The question to be answered is at which biaxial strain in the (010) plane the band gap of MgSbF5 (P2_1/c) reaches 5.59 eV, within 0.01 eV. It is answered by calculations with HSE06@PBE in GPAW. All structures used here had been relaxed beforehand, with PBE. Calculations can be carried out at the following settings only: -0.8, 0, +0.8 and +1.6 %.

At 0 %, the calculation yields 5.54 eV.

A value below the target is obtained, and a second point is needed to see the trend. At +1.6 %, the result is 5.64 eV.

If the last two points are joined by a straight line, the target is met at roughly +0.80 %. At +0.8 %, the nearest setting that can be used, the result is 5.59 eV.

This value is accepted, as it lies within the tolerance of the target.

The table below lists the runs described above, in the order in which they were performed.

| strain (%) | band gap (eV) |
|---|---|
| 0 | 5.54 |
| 1.6 | 5.64 |
| 0.8 | 5.59 |